A target band gap among crystals that contain sodium

There are 11 crystals that contain sodium to choose from. We look for one with a band gap of 1.123 eV, within 0.200 eV, calculating one candidate at a time with PBE in GPAW 26.7.0. Earlier calculations give the formation energy of every candidate. These values are collected in the following table.

| candidate | formation energy (eV/atom) |
|---|---|
| Na2LiSn (P6_3/mmc) | -0.17 |
| NaIn (R-3m) | -0.06 |
| Na2Sb2SeO3 (Imm2) | -1.05 |
| Na3CaYSe4 (P-43m) | -1.28 |
| Rb2Na2Se3S3 (Cm) | -0.69 |
| Na3LiC4 (Pmm2) | 0.14 |
| KNa2Nb3S9 (P3m1) | -0.90 |
| Na4I3Cl (Pm-3m) | -1.47 |
| Na2ClF (P4/mmm) | -2.16 |
| RbNa3F4 (Cmmm) | -2.61 |
| Rb5NaSe3 (P-62m) | -0.93 |

Among crystals that contain sodium, a higher formation energy has in earlier results mostly gone together with a smaller band gap. The search draws on this tendency.

The search starts with Na2ClF. The result is 5.145 eV. This is too high, so a crystal with a higher formation energy comes next. It is Rb2Na2Se3S3, with a formation energy of -0.69 eV/atom, and it gives 0.312 eV. By a linear estimate from the last two results, the target corresponds to a formation energy near -0.94 eV/atom. The closest remaining candidate is Rb5NaSe3 (-0.93 eV/atom), which yields 1.084 eV. With this result the target is met within the tolerance. This crystal is the answer, and the search took three runs.